The pressure at which Ga3InSb4 (Amm2) attains a chosen mean nearest-neighbour distance

Here the question is at which pressure the mean nearest-neighbour distance of Ga3InSb4 (Amm2) comes to 2.644 Å (within 0.003 Å). Calculations with r2SCAN in the unnamed plane-wave code provide the answer. Runs are available at 0, 1, 2 and 4 GPa and at no other settings.

Our first calculation was done at 4 GPa. It yields 2.619 Å. The value so far is too low. Since pressure usually brings the atoms closer together, the next run moved to 2 GPa, which gave 2.646 Å. The run at 2 GPa gives 2.646 Å, which meets the target, so we stop here after two runs.